## How to find the share of S replaced by Se that gives MgS (rock salt) a wanted volume per atom

Using PBE in the unnamed plane-wave code, we calculate the volume per atom of MgS (rock salt) at several settings of the share of S replaced by Se, looking for the one that gives 19.4 Å³ within 0.2 Å³. Runs are available at 0, 50, 75 and 100 % and at no other settings.

A first calculation at 75 % yields 20.2 Å³.
We are above the target, so we need a second point to see the trend. At 100 % we get 20.9 Å³.
A linear estimate from the last two runs points to about 46 %. The nearest setting available is 50 %, and there the result is 19.4 Å³.
That result is close enough to 19.4 Å³, and we can stop.